Using PBE in SIESTA, I searched 11 crystals of four elements for a density of 4.864 g/cm³, within 0.300 g/cm³, one calculation at a time.

Here is the mean atomic mass of each candidate, known in advance:

```
candidate    structure  mean atomic mass (u)
Al2GaInN4        P-42m                 36.82
Rb2TiAgF6        Fm-3m                 44.07
SiGeSn2O8           Pm                 38.84
Hf3Mo3CN5         P2/m                 75.45
ZrTiVN3           I4mm                 38.68
Ti2TaPd3Ge3       Amm2                 90.43
Sc2Al2InN5        R-3m                 32.87
RbCdHg3As3        Pmm2                128.05
ZrHf5C2N4        P-3m1                 88.64
CrMo3CN3            Pm                 49.23
Mg2SiGeO6           Cm                 24.53
```

Earlier results offer a useful hint for crystals of four elements. Those with a higher mean atomic mass mostly also have a higher density, so I chose with that in mind.

I started with Hf3Mo3CN5, which gives 11.188 g/cm³. The result is above the target, so I picked Mg2SiGeO6, whose mean atomic mass is lower at 24.53 u. It gives 3.727 g/cm³. Drawing a straight line through the last two results, I expect the target near a mean atomic mass of 32.29 u. The closest candidate left is Sc2Al2InN5, at 32.87 u, which gives 5.101 g/cm³. That value is what I was looking for, so the search ends with this crystal.